**A target volume per atom among crystals that contain selenium**

Which of 12 crystals that contain selenium has a volume per atom of 18.3 Å³, within 0.4 Å³? To find out, we run r2SCAN+SOC calculations in the unnamed code, one candidate per run.

What we have to start with is the mean atomic mass of each one:

| candidate | structure | mean atomic mass (u) |
|---|---|---|
| Be4CdSe4S | Imm2 | 49.64 |
| LiIn2BiSe2 | I-4m2 | 100.58 |
| ZnCu2SiSeS3 | Cm | 49.46 |
| Al3AgAs2Se2 | P-4m2 | 62.08 |
| MgZrSeC | P3m1 | 51.63 |
| HgCdSe2 | Cm | 117.74 |
| ZnAlPSe | R3m | 50.58 |
| ScAgSe2 | I-42d | 77.69 |
| BeCdHgSe3 | P3m1 | 93.15 |
| ZrCdSeC | P3m1 | 73.65 |
| AlCu2BSe4 | I-4 | 60.10 |
| Hg4SeS3 | P3m1 | 122.19 |

Earlier results for crystals that contain selenium show that those with a higher mean atomic mass mostly have a larger volume per atom, so we use that to choose.

1. The first candidate is Al3AgAs2Se2, and it gives 23.8 Å³.
2. That is too high, so a crystal with a lower mean atomic mass comes next: ZnCu2SiSeS3, with a mean atomic mass of 49.46 u. It gives 18.6 Å³.

So the search ends at ZnCu2SiSeS3, with 18.6 Å³, after two runs.